The task was to identify which of 8 crystals of space group R-3m that contain oxygen has a lattice parameter c of 15.338 Å within 0.200 Å. The lattice parameter c was computed successively for individual candidates with WC in GPAW 26.7.0.

The mean atomic mass of each candidate is already known and is listed below.

| candidate | mean atomic mass (u) |
|---|---|
| LiCoO2 | 24 |
| CoAgO2 | 50 |
| InCuO2 | 53 |
| MgZnO2 | 30 |
| NaCoO2 | 28 |
| GaAgO2 | 52 |
| InAgO2 | 64 |
| NaScO2 | 25 |

Earlier results for crystals of space group R-3m that contain oxygen show that those with a higher mean atomic mass mostly have a larger lattice parameter c. This trend was used to guide the choice among the candidates.

The search started with InCuO2, whose lattice parameter c comes out as 17.366 Å. The value lies above the target. The next candidate, NaCoO2, has a lower mean atomic mass of 28 u and gives 15.433 Å. This agrees with the target of 15.338 Å within the tolerance, so this crystal is the one sought, identified after two runs.